At which strain along [0001] under uniaxial stress does the volume per atom of TiVCN (R3m) reach 9.384 Å³, within 0.010 Å³? We answer this with r2SCAN calculations in GPAW. The accessible settings are restricted to -1.2, 0, +1.2 and +2.4 %.

At 0 %, the result is 9.315 Å³. The current value is too low, and stretching a crystal usually gives it more volume. The search therefore moves to +1.2 %, with 9.380 Å³. This satisfies the tolerance, and the search is complete after two runs.